Finding the biaxial strain in the (0001) plane that gives MoTeSe (P-6m2) a desired volume per atom

We want to find the biaxial strain in the (0001) plane at which MoTeSe (P-6m2) has a volume per atom of 23.16 Å³, to within 0.07 Å³, using rev-vdW-DF2 calculations in VASP. Calculations are available only at the following settings: -2, -1, 0, +1 and +2 %.

The first run, at 0 %, gives 22.80 Å³. The value so far is too low. Since stretching a crystal usually gives it more volume, the next setting to try is +1 %, which gives 23.14 Å³. This is close enough to 23.16 Å³ to end the search, which took two runs in total.